## Screening crystals that contain tantalum for a target formation energy

The search covers 11 crystals that contain tantalum for a formation energy of -0.784 eV/atom, within 0.100 eV/atom. Each candidate is run separately with PBE in Quantum ESPRESSO.

The table gives the known mean atomic mass for every candidate.

```
candidate           structure  mean atomic mass (u)
TaBiSe4              I4_1/amd                   118
SrTaO3       cubic perovskite                    63
Ta2AgSb3                P-4m2                   139
TaNbO5                   P2/m                    51
Ta2NbCN2                 Amm2                    82
Li2TaOsO6                  R3                    48
NaLiTaNbSe6                R3                    78
Hf2Ta3C5                 R-3m                    96
TiTaCo2                P4/mmm                    87
Ca2ScTaO6                Pmm2                    40
Lu6TaNbO14               C2/m                    70
```

Earlier results for crystals that contain tantalum show that a higher mean atomic mass mostly goes with a higher formation energy, which guides the choice. Starting with Ca2ScTaO6, the calculated formation energy is -3.077 eV/atom. The result is too low. Next comes Hf2Ta3C5, whose mean atomic mass is higher (96 u). It gives -0.809 eV/atom. This crystal fits the target, so the search stops here.